Which of 11 crystals that contain nitrogen has a minimum direct gap of 2.1 eV, within 0.1 eV? The minimum direct gap is calculated with PBE+D3(BJ) in Quantum ESPRESSO, one candidate at a time. All geometries come from an earlier relaxation with PBE. Candidates with their known mean atomic mass:

| candidate | structure | mean atomic mass (u) |
|---|---|---|
| Ge3N4 | P6_3/m | 39 |
| Ge3N4 | Fd-3m | 39 |
| Ga3InN4 | Pm | 48 |
| AgNO3 | R3m | 34 |
| ZnGeN2 | Pna2_1 | 42 |
| AlB3N4 | R3m | 14 |
| Al2BN3 | Immm | 18 |
| Sn3N4 | Fd-3m | 59 |
| KNO3 | R3m | 20 |
| GaAlN2 | R3m | 31 |
| Ge3N4 | P31c | 39 |

Earlier results for crystals that contain nitrogen show that those with a higher mean atomic mass mostly have a smaller minimum direct gap. This guides the choice of candidate.

1. Starting with KNO3 gives 3.0 eV.
2. Too high. Next comes AgNO3, with a higher mean atomic mass of 34 u. Result: 2.2 eV.

The result lies within the tolerance, so this is the crystal being sought.